# Finding the biaxial strain in the (001) plane at which Si2GeO6 (C2) has the wanted minimum direct gap

We want to find the biaxial strain in the (001) plane at which the minimum direct gap of Si2GeO6 (C2) comes to 4.693 eV, to within 0.006 eV, using PBE calculations in VASP. The calculations can be done at -1.5, 0, +1.5 and +3 % and at no other settings.

At 0 %, the starting point, the result is 4.730 eV.
Too high, and with one run we do not know in which direction to change the setting. The second run, at +1.5 %, gives 4.692 eV.
That meets the target of 4.693 eV within the tolerance, which ends the search after two runs.
Interpolated between the calculated points, the value 4.693 eV is reached at roughly +1.46 %.